The minimum direct gap we want: a search through crystals of three elements

The question is which of 14 crystals of three elements has a minimum direct gap of 2.909 eV, within 0.200 eV. I calculate the minimum direct gap with HSE06 in VASP 6.6.1, one candidate at a time. These values use structures that I first relax with PBE.

The table below lists the mean atomic mass of each candidate, which is already known.

| candidate | mean atomic mass (u) |
|---|---|
| Al4SbAs3 (R3m) | 57 |
| Hf3SnS8 (P-4m2) | 76 |
| K2CO3 (C2/c) | 23 |
| Ga6AsP5 (P3m1) | 54 |
| Mg2ZnS3 (P-3m1) | 35 |
| NaInS2 (R-3m) | 50 |
| GeSn2N4 (P2_1/m) | 52 |
| Li3AuO3 (P4_2/mnm) | 38 |
| In3BN4 (Pm) | 51 |
| SnSiO4 (Cmmm) | 35 |
| Cd5Te3Se2 (I-4m2) | 110 |
| MgTi2O5 (Cmcm) | 25 |
| MgAl2N2 (R-3m) | 21 |
| Sb2Te2Se (Cm) | 116 |

The choice follows a trend from earlier results for crystals of three elements: a higher mean atomic mass mostly comes with a smaller minimum direct gap.

1. I start with SnSiO4, which gives 3.630 eV.
2. Too high, so I move to a higher mean atomic mass. NaInS2 has 50 u and comes out at 2.994 eV.

It falls within the tolerance, so this crystal is the one, found after two runs.